Out of 10 crystals of space group F-43m, which one comes to a density of states near the Fermi level of 1.140 states/eV per atom, within 0.040 states/eV per atom? We check the candidates one after another with revTPSS in VASP. Before these calculations, the structures had been relaxed with PBEsol.

The mean atomic mass of every candidate is already known:

| candidate | mean atomic mass (u) |
|---|---|
| BaInCuH6 | 35.75 |
| BaGaCuH6 | 30.74 |
| CeZrNi4 | 77.69 |
| MnInNiAu | 106.36 |
| MnInNiIr | 105.17 |
| NaLaTaFeO6 | 49.47 |
| MnNiPdGe | 73.17 |
| BaNbPt4 | 168.43 |
| AgAu2Sn | 155.13 |
| BaAlCuH6 | 25.99 |

Past results for crystals of space group F-43m point the way, since a higher mean atomic mass in these crystals has mostly come with a higher density of states near the Fermi level.

We start with AgAu2Sn, which comes out at 0.261 states/eV per atom.

The value lies below the target. A crystal with a higher mean atomic mass should help, so BaNbPt4 (168.43 u) is next, giving 1.162 states/eV per atom.

With this result, the search is over: this is the crystal we wanted, found after two runs.